Candidates from a set of 10 crystals that contain strontium are calculated one at a time with r2SCAN+D3(BJ) in VASP 6.6.1, until one shows a Debye temperature of 320 K within 8 K. Earlier calculations report the mean nearest-neighbour distance of all candidates, and the table below summarises these values.

```
candidate                  mean nearest-neighbour distance (Å)
Sr4Se3S (Pm-3m)                                           3.09
SrTe (rock salt)                                          3.33
SrH2 (fluorite)                                           2.52
SrSe (rock salt)                                          3.12
SrCaH4 (P4/mmm)                                           2.40
Sr4SeS3 (Pm-3m)                                           3.04
SrSnO3 (cubic perovskite)                                 2.19
Sr2Si (antifluorite)                                      3.29
SrO (rock salt)                                           2.57
SrS (rock salt)                                           3.01
```

We rely on earlier results for crystals that contain strontium, in which a larger mean nearest-neighbour distance mostly accompanies a lower Debye temperature, to select among the candidates. The search begins with SrS, which yields 346 K. The value exceeds the target, and we choose SrSe, whose mean nearest-neighbour distance is larger at 3.12 Å. It gives 276 K. A linear estimate from the last two points suggests a mean nearest-neighbour distance near 3.05 Å. The closest remaining candidate is Sr4SeS3, at 3.04 Å, giving 325 K. With this result, the search finds the crystal that matches the target of 320 K.